Finding the biaxial strain in the (001) plane that gives CoPdSi2 (P2_1) a chosen density

The question is which biaxial strain in the (001) plane brings the density of CoPdSi2 (P2_1) to 7.187 g/cm³, within 0.008 g/cm³. Calculations with SevenNet-0 in SevenNet 0.13.0 answer it. Runs are possible only at -1, 0, +1 and +2 %.

The first run, at 0 %, gives 7.292 g/cm³.

The value so far is too high. It is known that stretching a crystal usually lowers its density. This points to +2 %. The run there gave 7.183 g/cm³. This is close enough to 7.187 g/cm³. The search is complete.